This section determines the biaxial strain in the (001) plane at which the in-plane stress of CoNiSiGe (P2_1) reaches -1.7 GPa, within 0.4 GPa, using PBE calculations in VASP. Calculations are available only at the settings -1.6, -0.8, +0.8 and +1.6 %.

A first calculation at +1.6 % yields 3.4 GPa. It is known that more stretching needs more tensile stress. As the result so far is too high, the search moves to +0.8 %, where the value is 1.7 GPa. A linear estimate from the last two results places the target near -0.80 %. The closest setting available, -0.8 %, yields -1.9 GPa. The target of -1.7 GPa is thereby met within the tolerance, and the search ends after three runs.